The task: among 10 crystals that contain platinum, find one whose mean nearest-neighbour distance is 2.6297 Å, within 0.0070 Å. We run MACE-MPA-0 in MACE for one crystal at a time. The mean atomic mass is already known for every candidate. Here it is:

| candidate | structure | mean atomic mass (u) |
|---|---|---|
| CoCu2Pt | Cmmm | 95 |
| Fe2Co3Pt3 | Pmmm | 109 |
| MnCo4Pd2Pt | Pmmm | 87 |
| Hf3Ti3Al2Pt | Amm2 | 103 |
| Al10Ni3PtRh | Pm | 50 |
| Al8Cu2PtRh | C222 | 53 |
| PtIr3 | Pmmn | 193 |
| CoNi2Pd4Pt | R3m | 100 |
| Ag3Pt4 | I4/mmm | 158 |
| TiPtPb | half-Heusler | 150 |

Among crystals that contain platinum, a higher mean atomic mass mostly goes with a larger mean nearest-neighbour distance, according to earlier results. That helps us pick the next candidate.

The first candidate is Al8Cu2PtRh. Its mean nearest-neighbour distance comes out as 2.5682 Å.

This is too low, so we go to a crystal with a higher mean atomic mass. That is MnCo4Pd2Pt, with 87 u. Its result is 2.6264 Å.

The search is over after two runs: this crystal is the one we were looking for.